Among 13 crystals that contain niobium, the aim is to find a crystal with a mean nearest-neighbour distance of 2.81 Å, within 0.01 Å. The calculations use r2SCAN+D3(BJ) in VASP 6.6.1 and treat one candidate at a time. For every candidate, the mean atomic mass is known in advance. The values are as follows.

| candidate | structure | mean atomic mass (u) |
|---|---|---|
| NbWSe2S2 | P-6m2 | 83 |
| NbW3SeS7 | P3m1 | 79 |
| NbMo3S8 | Pmm2 | 53 |
| NbMoSe4 | Cm | 84 |
| NbS2 | Pa-3 | 52 |
| NbTe2 | Pa-3 | 116 |
| NbReWMoS8 | Pmm2 | 68 |
| NbW2MoTe3S5 | Pm | 92 |
| NbSnS4 | P-3m1 | 57 |
| Nb2Mo2SeS7 | P3m1 | 57 |
| NbWSe2S2 | Pm | 83 |
| NbPtSe4 | P2/m | 101 |
| NbSnSe4 | C2/m | 88 |

Among crystals that contain niobium, a higher mean atomic mass has mostly gone with a larger mean nearest-neighbour distance in earlier results, and the search uses this as a guide. Starting with NbMo3S8, the calculation gives 2.41 Å. This is too low, so a crystal with a higher mean atomic mass is next: NbTe2, whose mean atomic mass is 116 u. It gives 2.81 Å. The crystal therefore meets the condition, and no further candidates need to be checked.